# A search among films that contain carbon for a chosen band gap

To find a crystal among 11 films that contain carbon with a band gap of 6.4 eV, within 0.2 eV, the candidates were calculated one by one with r2SCAN+D3(BJ), using the unnamed code.

The table below lists the mean nearest-neighbour distance of the candidates, as obtained in earlier calculations.

| candidate | crystal structure | film | mean nearest-neighbour distance (Å) |
|---|---|---|---|
| HfTaNbC3(010) | Imm2 | 6.7 Å | 2.18 |
| CdCN2(10-10) | R-3m | 6.1 Å | 1.45 |
| SiC(100) | C2/m | 19.9 Å | 1.73 |
| ZnCN2(110) | I-42d | 9.3 Å | 1.39 |
| CO2(001) | P4_12_12 | 16.9 Å | 1.35 |
| TiV2C2(11-20) | R-3m | 7.3 Å | 1.96 |
| Ag2CO3(001) | P2_1/m | 14.8 Å | 1.58 |
| TaNbC2(110) | P4/mmm | 8.9 Å | 2.13 |
| RbSrCO3F(11-20) | P-6m2 | 10.5 Å | 1.84 |
| Mg3RuC4(100) | Immm | 5.1 Å | 1.78 |
| TaC(110) | rock salt | 4.7 Å | 2.17 |

Among films that contain carbon, earlier results had shown that a larger mean nearest-neighbour distance was mostly accompanied by a smaller band gap. I used this to choose the next candidate. Starting with HfTaNbC3(010), the band gap was found to be 0.0 eV. This was too low, so a crystal with a smaller mean nearest-neighbour distance was tried next: CO2(001), with a mean nearest-neighbour distance of 1.35 Å. It gave 6.3 eV. It was thus the crystal the search had aimed at, and no further candidates were examined.